Target: an elastic constant C13 of 155.55 GPa, within 6.00 GPa, among 13 crystals of space group I4/mmm. Candidates are computed one by one using PBEsol in the unnamed plane-wave code. The table lists the formation energy of each candidate, taken from earlier calculations.

```
candidate  formation energy (eV/atom)
Ti3Cu2                        -0.0885
ZrH2                          -0.6745
AlNi2                         -0.4487
Ta2Mo3                        -0.1874
TaPt2                         -0.7496
NaLi4F5                       -2.8619
TaPd2                         -0.4652
Nb2CuRu                       -0.0523
Cu2AgPt                       -0.0404
NiCu2Pt                       -0.0550
Ta3NbC4                       -0.6728
K5Sr2Sb3                      -0.6093
ZrCr2N3                       -0.9001
```

Following earlier results for crystals of space group I4/mmm, in which a higher formation energy mostly came with a higher elastic constant C13, the choice is made accordingly.

We start with ZrCr2N3, which gives 104.40 GPa. Below the target, hence Ta2Mo3 next, whose formation energy of -0.1874 eV/atom is higher. Result: 159.54 GPa. The target, 155.55 GPa, is met within tolerance, so the search ends with this crystal after two runs.